For VAsCl (P3m1), find the biaxial strain in the (0001) plane that gives a density of 5.085 g/cm³, within 0.010 g/cm³. Method PBE+D3(BJ), program VASP. The settings are limited to 0, +1, +2 and +3 %.

Run 1, at +2 %, gives 5.010 g/cm³. Value too low. Because stretching a crystal usually lowers its density, the search moves to 0 %. Result: 5.145 g/cm³. A straight line through the last two results points to about +0.9 %. +1 % is the nearest setting and gives 5.079 g/cm³. This lies within tolerance. No further runs are needed.

The table lists each run in sequence.

| strain (%) | density (g/cm³) |
|---|---|
| 2 | 5.010 |
| 0 | 5.145 |
| 1 | 5.079 |